I looked for the biaxial strain in the (0001) plane at which ScAlInN3 (P3m1) has a mean nearest-neighbour distance of 2.1630 Å, within 0.0010 Å. The runs used PBEsol in ABINIT. The calculations can only be done at -1, -0.5, 0, +0.5 and +1 %, so those are the values to pick from.

At 0 %, the result was 2.1693 Å.
So far the value is too high. Since stretching a crystal usually moves its atoms apart, the next setting should be -0.5 %. It gives 2.1633 Å.
This lies within the tolerance of the target. The search took two runs.